At which biaxial strain in the (001) plane does the mean nearest-neighbour distance of Zr3HfO8 (P-4m2) reach 2.0970 Å, within 0.0010 Å? I answer this question with calculations using MACE-MPA-0 in MACE. The available data are limited to the settings 0, +0.75, +1.5 and +2.25 %.

A first calculation at 0 % yields 2.0826 Å. The value so far is too low. Since stretching a crystal usually moves its atoms apart, I move to +0.75 %, which gives 2.0899 Å. A straight line through the last two runs reaches the target at about +1.48 %. The nearest available setting is +1.5 %, and there I obtain 2.0972 Å. That is close enough to 2.0970 Å, and the search is complete.